Among 12 crystals that contain yttrium, which one has an elastic constant C33 of 82.3 GPa? The tolerance is 10.0 GPa. Candidates are calculated one after another with PET-OMat-S in UPET. The table below gives the volume per atom of each candidate, taken from earlier calculations.

| candidate | structure | volume per atom (Å³) |
|---|---|---|
| YIn4N5 | I4/mmm | 13.458 |
| LaYB8C4 | I4/mmm | 9.264 |
| Y2Ni2BiSb | R3m | 22.051 |
| YGaPt | P-62m | 19.872 |
| Y2BiSb | R-3m | 30.842 |
| YIn2Ru3 | P6/mmm | 19.516 |
| YGaN2 | P3m1 | 15.159 |
| GdYP2 | R-3m | 23.227 |
| Y2Se2S | P-6m2 | 30.085 |
| Y2O3 | P-4m2 | 15.856 |
| YV3O6 | R3 | 11.544 |
| Y3Sc2AlN6 | P3m1 | 12.595 |

For crystals that contain yttrium, earlier results link the volume per atom and the elastic constant C33. Where the volume per atom is larger, the elastic constant C33 is mostly lower. This guides the selection.

The first candidate is LaYB8C4. Its elastic constant C33 comes out as 589.4 GPa. The target is lower than this result. A candidate with a larger volume per atom is therefore chosen. Y2BiSb, at 30.842 Å³, gives 76.5 GPa. The search stops at Y2BiSb. Its value of 76.5 GPa lies close enough to 82.3 GPa.